Which biaxial strain in the (0001) plane gives Co2Ni2Cu (R-3m) a volume per atom of 11.382 Å³? A deviation of up to 0.050 Å³ is accepted. The volume per atom is calculated with EAM in LAMMPS. The available settings are -3, -1.5, 0, +1.5 and +3 %. No others can be computed.

Start at +3 %. This gives 11.631 Å³. The value so far is too high. Since stretching a crystal usually gives it more volume, the next setting is 0 %. It gives 11.162 Å³.

A straight line through the last two results points to +1.4 %. The nearest setting we can use is +1.5 %. It gives 11.399 Å³. That is within the tolerance, so no further run is needed. Total: three runs.